Aim: to find the share of P replaced by Sb at which the maximum zone-centre vibration frequency of BP (zinc blende) reaches 652.11 cm⁻¹, within 9.00 cm⁻¹. Method: PBE calculations in Quantum ESPRESSO. The protocol allows calculations at 0, 25, 50, 75 and 100 % and at no intermediate or further settings.

First setting: 100 %. Result: 610.95 cm⁻¹. Since the result at the extreme setting was already too low, the search continues on the one remaining side with 50 %, which gives 712.35 cm⁻¹. The last two runs, joined by a straight line, place the target at about 80 %. At 75 %, the nearest setting available, the result is 650.89 cm⁻¹. This meets the target of 652.11 cm⁻¹ within the tolerance, and the search stops here.